# Crystals that contain cadmium: identification of a crystal with a specified effective electron mass

A crystal with an effective electron mass of 0.290 mₑ (tolerance 0.009 mₑ) is sought among 10 crystals that contain cadmium. Each candidate is calculated in turn, using PBEsol in Quantum ESPRESSO.

From earlier calculations, the minimum direct gap is available for every candidate. These values are tabulated below.

```
candidate	structure	minimum direct gap (eV)
Mg2Zn2CdS5	R3m	1.69
ZnCd3TeSe3	P3m1	0.45
MgCd4Te5	I-4m2	0.92
Zn3CdSeS3	Pm	1.50
ZnCd7Se8	P3m1	0.51
VInCd2O6	C2/m	1.22
Cd6TeSe3S2	C2	0.51
ZnCd4HgTe6	Pm	0.37
Cs2ZnCdO3	Pc	0.99
Cd2PbS3	I-4m2	1.20
```

Previous results show that, for crystals that contain cadmium, the minimum direct gaps and effective electron masses mostly rise together: a larger minimum direct gap goes with a larger effective electron mass. The choice was made accordingly. For ZnCd4HgTe6, taken first, the effective electron mass is found to be 0.036 mₑ. Too low. Next is MgCd4Te5, whose minimum direct gap is larger (0.92 eV). Result: 0.080 mₑ. The value falls short of the target. A larger minimum direct gap is chosen, that of VInCd2O6 (1.22 eV), giving 1.066 mₑ. A straight line through the last two results puts the target at a minimum direct gap of about 0.98 eV. Of those left, Cs2ZnCdO3 comes nearest (0.99 eV) and gives 0.196 mₑ. This is too low, so a crystal with a larger minimum direct gap is taken next: Cd2PbS3, with 1.20 eV. It gives 0.288 mₑ. This result meets the target of 0.290 mₑ, so the crystal sought has been found, after five runs.